Pressure and the lattice parameter c of Al3Ni2 (P-3m1)

Using VASP with PBE, runs for Al3Ni2 (P-3m1) at different values of pressure are made until the lattice parameter c comes within 0.0030 Å of 4.8553 Å. Only 0, 2, 4 and 6 GPa are available as settings for the runs.

The search starts at 0 GPa, which gives 4.9201 Å. With the value too high and the fact that pressure usually shortens the lattice parameters, 2 GPa is the next setting to run. It yields 4.8973 Å. Fitting a straight line to the last pair of runs points to about 5.7 GPa. At 6 GPa, the nearest setting on offer, the result is 4.8561 Å. This meets the tolerance. Search finished.